Using the pressure to bring the minimum direct gap of K2Se (antifluorite) to a wanted value

Suppose we need K2Se (antifluorite) with a minimum direct gap of 2.310 eV, within 0.030 eV. Which pressure achieves this? Calculations with LDA+SOC in FLEUR MaX-R8.1 will tell. The crystal structures used here had previously been relaxed with PBEsol. Calculations are available only at the following settings: 0, 1, 2 and 4 GPa.

At 0 GPa, the first result is 2.046 eV.

Our first choice was an extreme setting, and it produced a value that is too low. Only one side of the range is left to search. Running 2 GPa gives 2.330 eV. Since this result is within the tolerance of the target, no further run is needed.